From a set of 12 crystals that contain aluminium, a crystal with a density of 4.738 g/cm³ (tolerance 0.300 g/cm³) is sought. The calculations are carried out with r2SCAN in GPAW, for one candidate at a time. The table below gives the known mean atomic mass for every candidate.

| candidate | mean atomic mass (u) |
|---|---|
| AlPt (P2_13) | 111.03 |
| InAlSb2 (P-4m2) | 96.33 |
| YScAlN3 (Imm2) | 33.81 |
| AlGaRh2 (Heusler) | 75.63 |
| AlCo (WC type) | 42.96 |
| AlB2PN2 (I-4m2) | 17.93 |
| Al3PN2 (Imm2) | 23.32 |
| AlF3 (ReO3 type) | 20.99 |
| AlAgGe (half-Heusler) | 69.16 |
| BaZrAl2O6 (P4/mmm) | 37.85 |
| Nb3AlPtMo3 (R3) | 98.58 |
| Al4CuRu (C2/m) | 45.42 |

The search is guided by earlier results for crystals that contain aluminium: in these, a higher mean atomic mass is mostly accompanied by a higher density.

AlPt is taken as the starting candidate, and its density is found to be 12.629 g/cm³. Too high, so Al3PN2 is tried next, with a lower mean atomic mass of 23.32 u. Its result is 2.947 g/cm³. The straight line defined by the last two results meets the target at a mean atomic mass of approximately 39.54 u. The next calculation is therefore for BaZrAl2O6, whose mean atomic mass of 37.85 u is the closest available, and it gives 5.952 g/cm³. A straight line through the last two results puts the target at a mean atomic mass of about 31.98 u. Among the remaining candidates, YScAlN3 comes nearest, with 33.81 u, and it gives 4.843 g/cm³. This lies within the tolerance around the target of 4.738 g/cm³, so this crystal is the one sought. The search required four runs.